This section determines the biaxial strain in the (0001) plane at which the band gap of ScGaN2 (P3m1) equals 2.44 eV to within 0.06 eV, using PBE calculations in FLEUR MaX-R8.1. All values refer to crystal structures that had been relaxed with PBEsol in an earlier step. Only the settings -3, -1.5, 0, +1.5 and +3 % are accessible to the calculations.

A first calculation at 0 % gives 2.22 eV.

This is too low, and a single run does not show in which direction to move. A second run is therefore made at +1.5 %, giving 1.91 eV.

A straight line through the last two runs reaches the target at about -1.1 %. The nearest available setting, -1.5 %, gives 2.43 eV.

With this result inside the tolerance, the search ends.